For Si3C (R3m), the strain along [1-100] under uniaxial stress is varied until the mean nearest-neighbour distance equals 2.008 Å within 0.001 Å. Each run is a MACE-MPA-0 calculation in MACE. Only the settings -4.5, -3, -1.5 and 0 % can be run.

Run 1 at 0 %: 2.024 Å. Value so far: too high. Known behaviour: stretching a crystal usually moves its atoms apart. Next setting: −1.5 %, result 2.017 Å. From a straight line through the two latest results, the target falls at roughly −3.4 %. The closest available setting is −3 %. It yields 2.012 Å. By a linear estimate, the target lies at about −4.2 %. Running at the nearest available setting, −4.5 %, gives 2.007 Å. The target of 2.008 Å is met within tolerance, and the search stops here.

The table below lists every run described above, in order of execution.

<table>
<tr><th>strain (%)</th><th>mean nearest-neighbour distance (Å)</th></tr>
<tr><td>0</td><td>2.024</td></tr>
<tr><td>−1.5</td><td>2.017</td></tr>
<tr><td>−3</td><td>2.012</td></tr>
<tr><td>−4.5</td><td>2.007</td></tr>
</table>